Using Quantum ESPRESSO 7.5 with PBEsol, I looked for the biaxial strain in the (010) plane at which the density of CoNiPt2 (Cmmm) came to 16.504 g/cm³, allowing a deviation of 0.020 g/cm³. The calculations could only be run at -1, 0, +1 and +2 %.

The starting point was 0 %, and the run there gave 16.361 g/cm³. The result so far was too low, and stretching a crystal usually lowers its density. That pointed to -1 % as the next setting, which gave 16.503 g/cm³. The result was within the tolerance, which ended the search after two runs.